The pressure at which LaB6 (Pm-3m) reaches a given minimum optical phonon frequency

This part of the data set asks at which pressure the minimum optical phonon frequency of LaB6 (Pm-3m) reaches 197.2 cm⁻¹, within 1.0 cm⁻¹. The answer comes from calculations with PBEsol in VASP 6.6.1. The data set contains runs for 0, 2.5, 5, 7.5 and 10 GPa, and for no other settings.

The search starts at 0 GPa, where the result is 185.3 cm⁻¹.

The first run used a setting at one end of the available range, and its value came out too low. Only settings on one side of it remain, so the next run uses 2.5 GPa. It gives 191.4 cm⁻¹.

Following a straight line through the two most recent runs, the target would be met at roughly 4.9 GPa. At 5 GPa, the nearest setting, the result is 197.2 cm⁻¹.

This meets the target of 197.2 cm⁻¹ within the tolerance. The search took three runs in total.